Search among crystals of space group P2_1/m for a target band gap

Which of 12 crystals of space group P2_1/m has a band gap of 3.99 eV, within 0.30 eV? Candidates are calculated one by one, using GLLB-SC in GPAW 26.7.0. All structures were first relaxed at the PBE level.

The mean atomic mass of each candidate is already known and is listed below.

```
candidate   mean atomic mass (u)
Hf2GeN4                    69.38
ZrHfO4                     55.62
ZrTiO4                     33.85
MgSn2O3                    51.62
GeSn2N4                    52.30
Sn2PbTe2Se                129.80
SiGeSnN4                   39.35
ZrHfSe4                    97.60
NaHO                       13.33
Ge2SnN4                    45.71
ZrTiS4                     44.56
GeSn2Te2Se                107.37
```

In crystals of space group P2_1/m, earlier calculations show the band gap tending to be smaller when the mean atomic mass is higher. Candidates are chosen with this in mind. The first candidate is ZrHfO4, with a band gap of 7.36 eV. The value exceeds the target. We therefore moved to GeSn2Te2Se, whose mean atomic mass is higher at 107.37 u, and obtained 0.50 eV. The last two results, joined by a straight line, point to a mean atomic mass of about 81.04 u. Hf2GeN4, with 69.38 u, is the closest remaining candidate and gives 2.95 eV. Outcome: no match found. The guiding rule, taken together with the results so far, places the mean atomic mass of the required crystal between 55.62 u and 69.38 u. No untried candidate lies in that interval. Closest result recorded: Hf2GeN4, with 2.95 eV.